**Locating the biaxial strain in the (0001) plane that yields a desired density for Ti (hcp)**

We determine the biaxial strain in the (0001) plane at which Ti (hcp) attains a density of 4.612 g/cm³ to within 0.005 g/cm³, using MACE-MPA-0 in MACE 0.3.16. Only the settings -1, -0.5, 0, +0.5 and +1 % are admissible for the calculations.

Starting from 0 %, the calculation gives 4.600 g/cm³. The value obtained so far is too low. It is known that stretching a crystal usually lowers its density, so the search moves to -1 % and obtains 4.652 g/cm³. The target lies between the results at -1 % and 0 %, so -0.5 % is next. It gives 4.626 g/cm³. The target of 4.612 g/cm³ is bracketed by the neighbouring settings -0.5 % and 0 %, and no setting lies in between. Of the two, 0 % comes closer with 4.600 g/cm³, still outside the tolerance. Linear interpolation suggests about -0.23 %.